This workflow searches for the share of As replaced by P that brings the band gap of As3H5O10 (P-1) to 4.4 eV (tolerance 0.1 eV). Each run is a PBEsol+D3(BJ) calculation in GPAW 26.7.0. These calculations start from structures that had already been relaxed with r2SCAN+D3(BJ). No intermediate settings are available, as runs are limited to 0, 33.3, 66.7 and 100 %.

Starting at 100 % gives a value of 5.8 eV. The first run used a setting at the end of the available range, and its result was too high. Only settings on one side therefore remain, and the next to try is 66.7 %, which gives 4.4 eV. As this falls within the tolerance, the search is complete after two runs.